**Candidates from crystals that contain magnesium with a required effective electron mass**

Among 15 crystals that contain magnesium, one with an effective electron mass of 0.21 mₑ (tolerance 0.01 mₑ) is sought. Candidates are calculated one after the other with PBE in Quantum ESPRESSO 7.5. Previous calculations have established the minimum direct gap of each candidate. These values are collected here.

```
candidate	minimum direct gap (eV)
MgTe (zinc blende)	2.3
MgZn4SeS4 (R3m)	1.7
LiMg6GaO8 (P4/mmm)	2.9
CaMg2N2 (P-3m1)	2.0
MgZn2HgSe4 (Pmm2)	0.6
Mg5ZnO6 (Cmmm)	3.6
MgZnCd2O4 (Pm)	0.5
MgZn3Te2S2 (P3m1)	0.5
MgMoPb2O6 (Fm-3m)	1.9
MgZn2Cd3O6 (Cm)	0.4
MgZn3Cd2O6 (C222)	0.5
Mg3TeS2 (P3m1)	1.3
MgZn5O6 (R3)	1.2
Mg2HfGeO6 (R3)	3.9
MgPb2SeS2 (Immm)	1.4
```

In earlier results for crystals that contain magnesium, crystals with a larger minimum direct gap were mostly found to have a larger effective electron mass. This is taken into account when selecting the next candidate. For MgZn4SeS4, the first crystal calculated, the result is 0.17 mₑ. This is too low, so a crystal with a larger minimum direct gap is next: CaMg2N2, whose minimum direct gap is 2.0 eV. It gives 0.21 mₑ. This crystal is the one sought, and the search ends with two runs in total.